For MnCoS (half-Heusler), we search for the pressure at which the lattice parameter a equals 5.333 Å within 0.003 Å. All runs use PBEsol in VASP. Runs are possible at 0, 1.5, 3 and 6 GPa, and at no other setting.

A first run at 0 GPa returns 5.348 Å.

We know that pressure usually shortens the lattice parameters. With the current value too high, this points to 1.5 GPa, which yields 5.332 Å.

With this run the target 5.333 Å is met within the tolerance. The search is complete after two runs.